For Cs2AgBiBr6 (Fm-3m), we searched for the share of Br replaced by I yielding a band gap of 1.76 eV within 0.04 eV, with each run calculated at the HSE06@PBE level in GPAW 26.7.0. All calculations were carried out on structures that had been relaxed beforehand using r2SCAN. Runs can be carried out only at 0, 33.3, 66.7, 83.3 and 100 %, with no intermediate settings.

The search starts at 0 % with a result of 2.16 eV. With the first run placed at one end of the range of settings and its result too high, all remaining candidates lie on a single side. Among them, 33.3 % comes next, and it gives 1.73 eV. The result lies close enough to 1.76 eV to fall within the tolerance, and no further runs are needed. Interpolation between the runs places the setting for exactly 1.76 eV at roughly 31.0 %.